Target: a lattice parameter a of 3.1201 Å ± 0.0060 Å for ScCu2 (I4/mmm). Setting varied: pressure. Method: PET-OMAD-S, run in UPET. The accessible settings are limited to 0, 5, 10 and 15 GPa.

At 0 GPa the first run gives 3.2482 Å. 10 GPa is chosen next, because the value is too high and pressure usually shortens the lattice parameters. It gives 3.1577 Å. The last two runs give a linear estimate of about 14.2 GPa. At 15 GPa, the nearest available setting, the result is 3.1226 Å. This lies within the tolerance of the target, so no further run is needed. Total: three runs.